Search among 16 crystals of space group P4/mmm for a mean nearest-neighbour distance of 2.2832 Å, within 0.0200 Å. Each mean nearest-neighbour distance is calculated separately, with HSE06 in the unnamed code.

The mean atomic mass of each candidate is already known:

<table>
<tr><th>candidate</th><th>mean atomic mass (u)</th></tr>
<tr><td>In2Co</td><td>96.2</td></tr>
<tr><td>CuPd2Sn</td><td>98.8</td></tr>
<tr><td>AuPd2Sn</td><td>132.1</td></tr>
<tr><td>NbMoSi4</td><td>50.2</td></tr>
<tr><td>Ti2AlRu3</td><td>71.0</td></tr>
<tr><td>AgPd2Sn</td><td>109.9</td></tr>
<tr><td>InNi2Au</td><td>107.3</td></tr>
<tr><td>TaNbAl6</td><td>54.5</td></tr>
<tr><td>TiMo7</td><td>89.9</td></tr>
<tr><td>V3Mo</td><td>62.2</td></tr>
<tr><td>BaNaTi2O6</td><td>35.2</td></tr>
<tr><td>Al2PN</td><td>24.7</td></tr>
<tr><td>AlGa4Co5</td><td>60.1</td></tr>
<tr><td>TaNbB2</td><td>73.9</td></tr>
<tr><td>V3W</td><td>84.2</td></tr>
<tr><td>TiAlAg2</td><td>72.6</td></tr>
</table>

Earlier results for crystals of space group P4/mmm show a trend. Those with a higher mean atomic mass mostly have a larger mean nearest-neighbour distance. This guides the choice.

1. Start with V3W. Result: 2.6128 Å.
2. Since the result is too high, the next candidate has a lower mean atomic mass. This is Al2PN, with 24.7 u. Its result: 2.2924 Å.

That is close enough to 2.2832 Å. This crystal is the answer.